**Finding the pressure that gives TiB2 (P6/mmm) its wanted density**

The task: find the pressure that gives TiB2 (P6/mmm) a density of 4.519 g/cm³, within 0.004 g/cm³. We use PET-OMat-S in UPET. The available runs use 0, 1.5, 3 and 4.5 GPa, and nothing lies in between.

At 0 GPa, the first calculation yields 4.488 g/cm³.

The current result is too low. Since pressure raises the density, the next run moves to 1.5 GPa, which gives 4.516 g/cm³.

This lies within the tolerance, so the search stops after two runs.